### Candidates for a given minimum optical phonon frequency from elemental crystals

Among 11 elemental crystals, which one has a minimum optical phonon frequency of 191.5 cm⁻¹? The tolerance is 6.0 cm⁻¹. Candidates are calculated one after another with rev-vdW-DF2 in CP2K.

Earlier calculations give the volume per atom for every candidate. The following table lists them.

| candidate | structure | volume per atom (Å³) |
|---|---|---|
| Au | P6_3/mmc | 17.57 |
| Ge | P6_3/mmc | 24.21 |
| Hf | hcp | 22.42 |
| Si | I4_1/amd | 15.49 |
| Zr | P6/mmm | 23.01 |
| C | Fmmm | 8.79 |
| In | hcp | 27.54 |
| Ti | P6/mmm | 16.79 |
| Ru | hcp | 13.63 |
| Os | hcp | 14.05 |
| Al | hcp | 16.75 |

Earlier results indicate a rule for elemental crystals. Those with a larger volume per atom mostly show a lower minimum optical phonon frequency. The search relies on this rule.

The search begins with Hf, which gives a minimum optical phonon frequency of 66.0 cm⁻¹.

Too low, so we move to a smaller volume per atom. The candidate is Au, at 17.57 Å³. The calculation yields 32.6 cm⁻¹.

Contrary to expectation, Au moved the result away from the target. The volume per atom is only a rough guide. Going to a smaller volume per atom because the value is too low: Ru, volume per atom 13.63 Å³, result 193.6 cm⁻¹.

The search stops at Ru. Its value of 193.6 cm⁻¹ lies close enough to 191.5 cm⁻¹.